How to screen films with (11-20) faces for a target ionisation energy

This search goes through 17 films with (11-20) faces to find one with an ionisation energy of 5.69 eV, within 0.10 eV. The ionisation energy is calculated with r2SCAN in VASP, one candidate at a time. The structures used here were relaxed beforehand with a different method, PBEsol.

From earlier calculations we already know the band gap of each candidate. The table lists them.

```
candidate          crystal structure                    film  band gap (eV)
InN(11-20)                  wurtzite                  10.6 Å           0.57
CaSb2O6(11-20)                 P-31m                  10.5 Å           2.32
Al2GaSb3(11-20)                 P3m1                   8.7 Å           0.87
Ge4SnTe2S3(11-20)                R3m                   6.0 Å           0.62
AgBiPI(11-20)                    R3m                   8.1 Å           0.86
AlBAsN(11-20)                    R3m                   9.8 Å           1.01
K4HgP2(11-20)                   R-3m                  14.0 Å           0.86
CdHgSeS(11-20)                   R3m                   8.5 Å           1.35
AlBN2(11-20)                       –  8 Å, Al at the surface           2.96
AgBr(11-20)                 wurtzite                  17.4 Å           1.80
CsKBr2(11-20)                      –  7 Å, Cs at the surface           4.60
CdO(11-20)                  wurtzite                   7.2 Å           1.02
SrCuSb(11-20)               P6_3/mmc                   8.9 Å           1.06
In2SbN(11-20)                    R3m                   3.9 Å           1.23
AlInCu2O4(11-20)                R-3m                   7.7 Å           0.51
ZnGeAs2(11-20)                   R3m                   4.0 Å           1.20
LiInO2(11-20)                   R-3m                   4.8 Å           1.58
```

Here a trend helps: among films with (11-20) faces, a larger band gap mostly goes with a higher ionisation energy, according to earlier results. This guides which candidate to try next.

As a first try, SrCuSb(11-20) gives 3.75 eV. This is too low, so a crystal with a larger band gap is taken next: AlBN2(11-20), with 2.96 eV. It gives 5.19 eV. That falls short, so the next candidate is CsKBr2(11-20), with a larger band gap of 4.60 eV. Its result is 5.68 eV. This crystal matches the target, which ends the search after three runs.